### Crystals that contain ruthenium: screening by formation energy

Calculations with MACE-MPA-0 in MACE are made, one candidate after another, to find which of 12 crystals that contain ruthenium reaches a formation energy of -1.7030 eV/atom within 0.0800 eV/atom.

The mean nearest-neighbour distance of each candidate, known from earlier calculations, is listed in the table below.

| candidate | mean nearest-neighbour distance (Å) |
|---|---|
| IrRu (CsCl type) | 2.6861 |
| NiAg2Ru (R3m) | 2.6341 |
| NbRu2CN2 (Pm) | 1.9791 |
| TiRu2W (P4/mmm) | 2.6367 |
| LaYRu6B4 (P6/mmm) | 2.3440 |
| Pd2Ru2SiGe (P-6m2) | 2.5150 |
| Al3Ru2 (P-3m1) | 2.5175 |
| Sr2ScRuO6 (Fm-3m) | 2.1528 |
| NbRuPb2O6 (I4/m) | 2.1625 |
| TiTaRuW (F-43m) | 2.7411 |
| Ir6Ru (C2/m) | 2.7069 |
| RuGe2 (Cmce) | 2.5685 |

For crystals that contain ruthenium, previous results indicate that the formation energy is mostly higher where the mean nearest-neighbour distance is larger. The choice of the next candidate is based on this trend.

The first calculation concerns TiRu2W, and the result is -0.2942 eV/atom. A smaller mean nearest-neighbour distance is called for, as the last value was too high. For NbRuPb2O6, with a mean nearest-neighbour distance of 2.1625 Å, the calculation gives -1.6890 eV/atom. This crystal therefore meets the requirement, and the search ends.